The goal here is to find, among 11 crystals that contain lead, one with a Debye temperature of 182.5 K, within 10.0 K. Candidates were calculated one after another with SevenNet-0 in SevenNet. Earlier calculations give the following values of mean nearest-neighbour distance for the candidates.

| candidate | structure | mean nearest-neighbour distance (Å) |
|---|---|---|
| BaPbF6 | R-3m | 2.198 |
| PbSe | rock salt | 3.111 |
| Ba2Nb3PbO9 | P4/mmm | 2.230 |
| Cd2Pb3Se5 | C2/m | 2.881 |
| Sc2SnPbO6 | R3 | 2.117 |
| TlPbBr3 | Pnma | 3.150 |
| InFe2Co4Pb | R-3m | 2.577 |
| Hf3Fe3Ge2Pb | P-62m | 2.569 |
| TiSnPb2O6 | Pmm2 | 2.071 |
| SiSnPb2O6 | R-3 | 2.029 |
| SnPb3Se4 | P4/mmm | 3.071 |

Earlier results for crystals that contain lead show that those with a larger mean nearest-neighbour distance mostly have a lower Debye temperature. This guides the choice of the next candidate. First in line is SiSnPb2O6. Its Debye temperature is 367.3 K. Above the target, so the search turns to a larger mean nearest-neighbour distance. For Cd2Pb3Se5, with a mean nearest-neighbour distance of 2.881 Å, the result is 183.8 K. Cd2Pb3Se5 meets the target with 183.8 K, after two runs.